### Finding a crystal with a given transverse speed of sound among crystals that contain aluminium

Among 8 crystals that contain aluminium, which one has a transverse speed of sound of 2.510 km/s, within 0.060 km/s? To answer this, we calculate the transverse speed of sound with MACE-MPA-0 in MACE, one candidate after another.

We begin with known results. Earlier calculations provide the mean nearest-neighbour distance of each candidate, as listed below.

```
candidate,structure,mean nearest-neighbour distance (Å)
AlGa3In2As3P3,Cm,2.4533
AlInSe3,R-3c,2.5812
LaSc2AlO6,R3,2.0283
AlGa5As2P4,Cm,2.3911
Y3Sc2AlN6,C2/m,2.2486
SrAlSn,P6_3/mmc,2.9469
Al2In2Sb2PN,P3m1,2.3462
Al8Sb4As3P,C2,2.4995
```

Earlier results for crystals that contain aluminium show a pattern. Those with a larger mean nearest-neighbour distance mostly have a lower transverse speed of sound. This guides the choice of candidates.

The starting candidate is Y3Sc2AlN6. The value obtained is 4.739 km/s. The result lies above the target. We therefore turn to a crystal with a larger mean nearest-neighbour distance: SrAlSn, at 2.9469 Å. Its value is 2.510 km/s. The result matches the target of 2.510 km/s. This crystal is the one sought.